Using PBEsol in VASP 6.6.1, we look for the biaxial strain in the (0001) plane at which the mean nearest-neighbour distance of TaNbCN (R3m) comes to 2.171 Å, with a tolerance of 0.001 Å. We can only run the calculations at -1, 0, +1 and +2 %.

The first run, at 0 %, gives 2.179 Å.

So far the result is too high. We know that stretching a crystal usually moves its atoms apart. This points to −1 %, which yields 2.171 Å.

The search stops here, with two runs in total, because this value matches 2.171 Å closely enough.